**Selecting one of the crystals of space group P3m1 that contain nitrogen by its minimum direct gap**

This search goes through 11 crystals of space group P3m1 that contain nitrogen to find a minimum direct gap of 2.534 eV within 0.200 eV. The calculations use HSEsol in VASP, one candidate at a time. All crystal structures had previously been relaxed using PBEsol.

For all candidates, the mean atomic mass is known in advance, as listed below.

```
candidate   mean atomic mass (u)
ScGaN2                     35.67
AlGaB2N4                   21.79
In5BN6                     55.75
Sc2AlGa3N6                 34.18
InBPN                      42.65
GaBN2                      27.14
ScAlInN3                   38.13
Sc2AlGaN4                  30.33
Sc5BN6                     26.64
ScAl3Ga2N6                 29.12
ZnSiN2                     30.37
```

We rely on a trend found in earlier results for crystals of space group P3m1 that contain nitrogen. A higher mean atomic mass there mostly comes with a smaller minimum direct gap. This trend informs which candidate to try. The first candidate is ZnSiN2, with a minimum direct gap of 2.011 eV. The value lies below the target. The next choice is GaBN2, with a lower mean atomic mass of 27.14 u. It gives 4.733 eV. A linear estimate from the last two results places the target near a mean atomic mass of 29.75 u. The closest remaining candidate is Sc2AlGaN4, at 30.33 u, which gives 4.010 eV. The search ended without a match after three runs. Based on the results so far and the search rule, the sought crystal should have a mean atomic mass between 30.33 u and 30.37 u. None of the untried candidates falls in this range. The closest result was that of ZnSiN2, with 2.011 eV.